Finding the strain along [11-20] under uniaxial stress that gives WMo3S8 (P-6m2) a desired transverse strain

For WMo3S8 (P-6m2), the strain along [11-20] under uniaxial stress is sought at which its transverse strain comes to 0.27 %, within 0.03 %, by means of PBE+D3(BJ) calculations performed with VASP 6.6.1. Calculations are available only at -1.5, -0.75, +0.75 and +1.5 %, so the answer can be given only in terms of these settings.

At +0.75 %, the initial run produces -0.14 %.

It is established that a crystal that is stretched in one direction usually shrinks across it. As the value found up to this point is too low, the search continued at -0.75 %, where the calculation gave 0.13 %.

Drawing a straight line through the two most recent runs places the target at roughly -1.53 %, so the next run is made at the nearest available setting, -1.5 %, and gives 0.26 %.

This falls within the tolerance around the target of 0.27 %, so the search closes after three runs.